A search among crystals that contain germanium for a wanted Young's modulus

The task is to find, among 11 crystals that contain germanium, one whose Young's modulus equals 68.71 GPa within 10.00 GPa. Calculations with LDA in the unnamed plane-wave code are done one candidate at a time. Earlier calculations give the mean nearest-neighbour distance for every candidate. The following table lists them.

| candidate | structure | mean nearest-neighbour distance (Å) |
|---|---|---|
| SiGe3N4O2 | P1 | 1.7212 |
| Si2Ge3C | I-4m2 | 2.2145 |
| GeSn3 | P2/m | 2.6471 |
| Mn6ZnGeC2 | P4/mmm | 2.0070 |
| ZrGe3O8 | Cmmm | 1.9004 |
| Si11Ge | R3 | 2.3360 |
| GeSnPb2Se4 | P4/mmm | 2.9505 |
| GeTe | R3m | 2.8146 |
| Si7GeSnC7 | R3m | 1.9372 |
| WSiGe2O8 | C2/m | 1.8353 |
| Si3GeSnC3 | P3m1 | 1.9443 |

For crystals that contain germanium, earlier results indicate that the mean nearest-neighbour distance and the Young's modulus tend to move in opposite directions. This informs which candidate to try.

We begin with Si11Ge. The result is 152.13 GPa. This is too high. The next candidate should have a larger mean nearest-neighbour distance. We take GeSn3, with a mean nearest-neighbour distance of 2.6471 Å. It gives 64.38 GPa. With this result the target is met. The search ends here.